We want to know the pressure for which the mean nearest-neighbour distance of AlInAsP (Pmm2) comes to 2.4302 Å within 0.0009 Å. Calculations with PET-OMat-S+D3(BJ), carried out in UPET, will tell us. Keep in mind that runs are available only at 0, 0.5, 1 and 1.5 GPa, so the answer has to be one of these values.

The first calculation, at 0 GPa, yields 2.4469 Å.
Our current result is too high, and we know that pressure usually brings the atoms closer together. This tells us which side of the range to search, and the next run, with 1 GPa, gives 2.4352 Å.
A linear estimate from the last two runs puts the target at roughly 1.43 GPa. The nearest setting available is 1.5 GPa, which gives 2.4297 Å.
This result is within the tolerance, which completes the search.